At which biaxial strain in the (10-10) plane does the volume per atom of Te (P3_121) reach 31.92 Å³, within 0.02 Å³? Calculations with PBE+D3(BJ) in VASP answer this. The available runs use -1.5, -1, -0.5 and 0 %, and nothing lies in between.

A first run at -1.5 % returns 31.67 Å³. So far the value is too low. We know that stretching a crystal usually gives it more volume. This points to -0.5 % as the next setting, and it yields 31.91 Å³. That is close enough to the target of 31.92 Å³, and the search ends here.